### Share of Ge replaced by C as a control on the mean nearest-neighbour distance of SiGe2Sn (Imm2)

The task is to find the share of Ge replaced by C at which SiGe2Sn (Imm2) has a mean nearest-neighbour distance of 2.3125 Å, to within 0.0400 Å. The calculations use PBE in the unnamed plane-wave code. The choice of settings is limited to 0, 25, 50, 75 and 100 %.

A first run at 50 % returns 2.0149 Å. Too low, but a single point does not tell the direction. The second run, at 100 %, gives 1.7806 Å. The result moved away from the target, so we switch to 25 % on the other side and get 2.2934 Å. This falls within the tolerance. The search is complete after three runs.